The volume per atom of SrCaZr2O6 (Imm2) is to be brought to 13.30 Å³, within 0.07 Å³, by adjusting the pressure. Each run is a SevenNet-0+D3(BJ) calculation in SevenNet. The available runs are limited to the settings 0, 5, 10, 15 and 20 GPa.

The initial run is made at 0 GPa and gives 13.70 Å³. The value so far is too high. Since pressure lowers the volume per atom, the next setting is 10 GPa, which gives 12.91 Å³. Drawing a straight line through the two latest results gives roughly 5.1 GPa. The run is made at 5 GPa, the nearest available, and returns 13.28 Å³. That result lies within the tolerance, and the search is complete.